The aim of this part of the work was to locate the thickness of a film with (110) faces for which the band gap of CdTe (zinc blende) equals 2.0 eV within a tolerance of 0.1 eV. The calculations were carried out with PBEsol in GPAW. Since runs are possible only at 4.6, 9.2, 13.8 and 18.4 Å, the answer is restricted to these values.

At 9.2 Å, the initial run gives 1.4 eV.

This value is too low, and since a single run does not show in which direction to proceed, a second calculation was performed at 4.6 Å, giving 2.0 eV. The result is thus within the tolerance, and the search concluded after two runs in total.